# Data on LuYAl2O6 (P-3m1): strain along [0001] under uniaxial stress and the resulting volume per atom

At which strain along [0001] under uniaxial stress does the volume per atom of LuYAl2O6 (P-3m1) come to 11.53 Å³, within 0.01 Å³? Calculations with SCAN in VASP are used to answer this. Calculations are available only at the following settings: 0, +1.2, +2.4 and +3.6 %.

The search begins at 0 %, which gives 11.47 Å³. It is known that stretching a crystal usually gives it more volume. With the current value too low, the next run therefore uses +1.2 % and returns 11.51 Å³. That moved towards the target without reaching it, so the search goes further, to +2.4 %, which gives 11.54 Å³. As this falls within the tolerance, the search is complete. Interpolated between the runs, the setting for exactly 11.53 Å³ is about +2.00 %.